The strain along [110] under uniaxial stress at which the volume per atom of NbAlPb2O6 (P4/mmm) reaches 12.35 Å³, within 0.01 Å³, was determined from PET-MAD-S 1.6 calculations performed with UPET. Only the settings 0, +1, +2 and +3 % could be sampled in the calculations.

The first calculation, performed at 0 %, yielded 12.21 Å³.

The value obtained so far was too low. Since stretching a crystal usually gives it more volume, the search moved to +2 %, which gave 12.33 Å³.

The last step went in the right direction but not far enough, so +3 % was tried next. It gave 12.39 Å³.

The target of 12.35 Å³ falls between the results obtained with +2 % and +3 %, which are neighbouring settings, yet neither result lies within the tolerance. The nearer value, 12.33 Å³, corresponds to +2 %. An estimate of approximately +2.3 % is obtained by linear interpolation.

The runs described above are summarized below in chronological order.

```
strain (%)  volume per atom (Å³)
0                          12.21
2                          12.33
3                          12.39
```